## Setting the biaxial strain in the (0001) plane to reach a target minimum direct gap in WMoSe2S2 (P3m1)

At which biaxial strain in the (0001) plane does the minimum direct gap of WMoSe2S2 (P3m1) come to 1.375 eV, within 0.010 eV? We answered this with optB86b-vdW calculations in VASP. The structures used here had been relaxed with PBE+D3(BJ). Only -0.75, 0, +0.75 and +1.5 % are available as settings for the runs.

The run at 0 % gives 1.456 eV. Too high. The next run, at −0.75 %, shows which way to go: it gives 1.540 eV. A straight line through the last two runs points to about +0.72 %. The run at +0.75 %, the nearest setting, gives 1.377 eV. The search stops here, since the result matches 1.375 eV within the tolerance.